Searching crystals with the rock-salt structure for a target maximum zone-centre phonon frequency without LO shift

In this exercise, the maximum zone-centre phonon frequency without LO shift of 14 crystals with the rock-salt structure is calculated one candidate at a time, using r2SCAN in VASP, until one comes within 10 cm⁻¹ of 348 cm⁻¹. Earlier calculations give the bulk modulus of each candidate, as listed in the table below.

| candidate | bulk modulus (GPa) |
|---|---|
| InC | 141.9 |
| CsI | 9.7 |
| ScP | 102.4 |
| EuTe | 35.9 |
| CuO | 204.1 |
| MgO | 171.2 |
| ZrC | 230.8 |
| CdTe | 54.1 |
| KH | 14.7 |
| AgI | 39.2 |
| ThS | 123.1 |
| TiGe | 118.5 |
| SiSn | 73.3 |
| PdTe | 102.8 |

To guide the choice, we rely on earlier results for crystals with the rock-salt structure: where the bulk modulus is higher, the maximum zone-centre phonon frequency without LO shift is mostly higher as well. We start with SiSn. Its maximum zone-centre phonon frequency without LO shift is calculated to be 186 cm⁻¹. Too low. A higher bulk modulus should help, so InC is next, with a bulk modulus of 141.9 GPa. It gives 350 cm⁻¹. The result for InC, 350 cm⁻¹, is close enough to 348 cm⁻¹, and the search ends after two runs.